For Si3N4 (P31c), we ask which biaxial strain in the (0001) plane gives a strain normal to the plane of 1.437 %, with a tolerance of 0.100 %, and answer it with PBE runs in VASP. Runs can be performed at -2.4, -1.2, +1.2 and +2.4 %, but not at any intermediate setting.

At -1.2 %, the first result is 0.684 %. Given that a crystal that is stretched in a plane usually gets thinner across it, we step from a result that is too low to -2.4 %. There we find 1.431 %. This matches the target of 1.437 % within the tolerance, so the search ends.